We want to find the biaxial strain in the (001) plane at which the strain normal to the plane of Ti2NbVSi4 (Pmmm) reaches 1.55 %, within 0.30 %. We answer this with calculations using PBE in CP2K 2026.2. Only the following settings are possible for the runs: -3, -1.5, +1.5 and +3 %.

We begin with a run at +1.5 %. It gives −1.50 %. The result was too low, so the setting had to change. From physics, a crystal that is stretched in a plane usually gets thinner across it. This points to −1.5 %, which gave 1.71 %. That is close enough to the target of 1.55 %. The search stops here. To reach exactly 1.55 %, interpolation between the runs suggests a setting of about −1.35 %.